For PdAs2 (I4/mmm), I searched for the biaxial strain in the (001) plane that brings the maximum zone-centre phonon frequency without LO shift to 164.8 cm⁻¹ ± 0.6 cm⁻¹. All runs used PBE+D3(BJ) in VASP 6.6.1. Only the settings -1.2, 0, +1.2 and +2.4 % are open to me for calculations.

At 0 %, the first result was 168.7 cm⁻¹.

With the value too high and only one run done, I chose +1.2 % as a probe. It gave 165.2 cm⁻¹.

The result lies within the tolerance of the target, so no further runs are needed.